## Finding the right shear strain between [001] and [110] for a target minimum optical phonon frequency in Li2O (antifluorite)

For Li2O (antifluorite), I searched for the shear strain between [001] and [110] that sets its minimum optical phonon frequency to 422.7 cm⁻¹, within 0.4 cm⁻¹, using WC in SIESTA. Only the following settings could be computed: 0, +0.75, +1.5 and +2.25 %.

The first calculation, at 0 %, comes out at 426.1 cm⁻¹.
At the edge of the available range, the first setting gives a value above the target. The search is thus restricted to one side. Setting +0.75 % is tried next and yields 422.9 cm⁻¹.
That result lies within the tolerance, so two runs were all it took.